Suppose we need a crystal with a maximum zone-centre phonon frequency without LO shift of 104.2 cm⁻¹, within 10.0 cm⁻¹, from a set of 14 crystals with the rock-salt structure. Calculations with PBEsol in VASP are done for one candidate after another.

The following table gives the bulk modulus of the candidates, as found in earlier calculations.

| candidate | bulk modulus (GPa) |
|---|---|
| NiS | 158 |
| LaBi | 53 |
| ScP | 104 |
| GdS | 94 |
| BaO | 78 |
| HgS | 82 |
| InS | 68 |
| ZrS | 149 |
| LaP | 78 |
| CuCl | 75 |
| InSb | 57 |
| TiB | 184 |
| AlSb | 69 |
| ZrO | 222 |

Earlier results for crystals with the rock-salt structure show that those with a higher bulk modulus mostly have a higher maximum zone-centre phonon frequency without LO shift. This guides the choice of the next candidate. The first candidate is HgS, and its maximum zone-centre phonon frequency without LO shift comes out as 146.9 cm⁻¹. The result is too high. Following the rule of thumb, we pick InS, which has a lower bulk modulus of 68 GPa, and obtain 133.2 cm⁻¹. This is too high, so we turn to a crystal with a lower bulk modulus: InSb, with 57 GPa. It gives 107.8 cm⁻¹. This crystal is the one we were looking for, found after three runs.